For CsRb3ICl3 (Pm-3m), we ask which strain along [110] under uniaxial stress gives a transverse strain of 0.337 %, with a tolerance of 0.060 %, and answer it with PBE runs in VASP. Runs can be performed at -2, -1, +1 and +2 %, but not at any intermediate setting.

Starting at -2 %, we obtain 0.637 %. So far the value is too high. We know that a crystal that is stretched in one direction usually shrinks across it, so the search continues with +1 % and obtains -0.320 %. By a linear estimate the target lies near -1.1 %. The nearest setting we can use is -1 %, which gives 0.317 %. This is within the tolerance, so the search ends here after three runs.